## Setting the in-plane stress of MgZnCl4 (C2/m) by biaxial strain in the (100) plane

This search uses PBEsol+D3 in SIESTA to find out at which biaxial strain in the (100) plane the in-plane stress of MgZnCl4 (C2/m) comes to -1.166 GPa, within 0.200 GPa. Runs can be done only at -1.6, -0.8, +0.8 and +1.6 %, and at no other settings.

Run one is at -0.8 % and comes out at -0.776 GPa.

The value so far is too high. Since more stretching needs more tensile stress, the next run uses -1.6 %, which gives -1.697 GPa.

The search ends without a match. The target of -1.166 GPa falls between the results for the neighbouring settings -1.6 % and -0.8 %, and both miss the tolerance. -0.8 % comes closest with -0.776 GPa. Interpolating linearly puts the target at roughly -1.14 %.